### Finding the shear strain between [110] and [001] at which PbS (rock salt) reaches a given band gap

At what shear strain between [110] and [001] does the band gap of PbS (rock salt) reach 0.70 eV, within 0.02 eV? To be settled by HSE06 calculations in the unnamed code. The crystal structures used here come from relaxations done with r2SCAN+rVV10. Possible settings for the runs: 0, +1.5, +3 and +4.5 % only.

The first calculation, at 0 %, comes out at 0.79 eV.

An end setting was used first and its value is too high. Only one side is left to search, and +1.5 % comes next, with 0.69 eV.

This is close enough to 0.70 eV, so the search ends here, after two runs.